The effective electron mass across crystals of space group I4/m that contain oxygen: a search for one value

We search 8 crystals of space group I4/m that contain oxygen for an effective electron mass of 0.30 mₑ, within 0.02 mₑ, calculating one candidate at a time with r2SCAN+rVV10 in VASP. Before these calculations, we relax the crystal structures with PBEsol.

Earlier calculations give the minimum direct gap of each candidate:

```
candidate  minimum direct gap (eV)
Lu2ScAlO6                    4.128
TiSnPb2O6                    2.725
Sc2ZnGeO6                    2.152
Ca2TiSnO6                    3.648
LaLu2AlO6                    2.947
ZnGa2GeO6                    0.665
ZnAl2GeO6                    1.499
ZnIn2GeO6                    0.548
```

The choice follows a trend seen in earlier results for crystals of space group I4/m that contain oxygen. Those with a larger minimum direct gap mostly have a larger effective electron mass.

First we calculate Sc2ZnGeO6, which gives an effective electron mass of 1.62 mₑ. We need a lower value, so we choose ZnIn2GeO6, with a smaller minimum direct gap of 0.548 eV. Its result is 0.28 mₑ. The result lies within the tolerance of the target, which makes this the crystal we seek.